Screening of crystals of space group Amm2 for a target band gap

To identify a crystal with a band gap of 2.320 eV (tolerance 0.100 eV) among 8 crystals of space group Amm2, rSCAN calculations were run in Quantum ESPRESSO for one candidate at a time. These calculations were performed on structures previously relaxed with PBE.

The table below lists the mean atomic mass, known in advance for each candidate.

```
candidate   mean atomic mass (u)
BaTiO3                        47
KNaAu2S2                      87
Sc2ZrRu3P3                    64
Ba3ZrTi2O9                    50
ZrHf3O8                       63
HfTa6NbSi8                    99
ScZr2Ru3P3                    69
Zr3Co2WSi3                    73
```

The choice was guided by earlier results for crystals of space group Amm2, in which a higher mean atomic mass mostly went with a smaller band gap. The search began with Ba3ZrTi2O9, which gave 2.798 eV. The value was above the target. A crystal with a higher mean atomic mass, ZrHf3O8 at 63 u, was calculated next and yielded 4.681 eV. With ZrHf3O8, the value departed from the target, contrary to the guide. Since the mean atomic mass was evidently not the only influence, more candidates were tried. Since the value exceeded the target, the next candidate had a higher mean atomic mass. This was KNaAu2S2 (87 u), which gave 2.257 eV. At 2.257 eV, the value for KNaAu2S2 satisfied the target.